**CsPbCl3 (cubic perovskite): the share of Cl replaced by Br required for a prescribed band gap**

Calculations at the PW91 level in PySCF 2.15.1 were used to locate the share of Cl replaced by Br at which CsPbCl3 (cubic perovskite) attains a band gap of 1.992 eV, to within 0.009 eV. The geometries were taken from earlier relaxations performed with r2SCAN. Runs can be carried out only at 0, 33.3, 66.7 and 100 %, with no intermediate settings.

We began at 100 %, which yields 1.803 eV.

With the first run placed at one end of the range of settings and its result too low, all remaining candidates lie on a single side. Among them, 33.3 % comes next, and it gives 1.821 eV.

Moving in the same direction to 0 %, since the last step had not gone far enough, we find 1.990 eV.

This value is within the tolerance, so the search ends after three runs.